## Value of biaxial strain in the (0001) plane giving a required strain normal to the plane for Al6PN5 (P3m1)

For Al6PN5 (P3m1), the biaxial strain in the (0001) plane is varied until the strain normal to the plane is 0.7 % within 0.1 %. All runs use r2SCAN in the unnamed plane-wave code. Runs are possible only at the following settings: -2, -1, +1 and +2 %.

The first run, at +1 %, gives -0.6 %.

So far the result is too low, and because a crystal that is stretched in a plane usually gets thinner across it, the search moves to -1 %: 0.7 %.

The result is within the tolerance, and the search stops.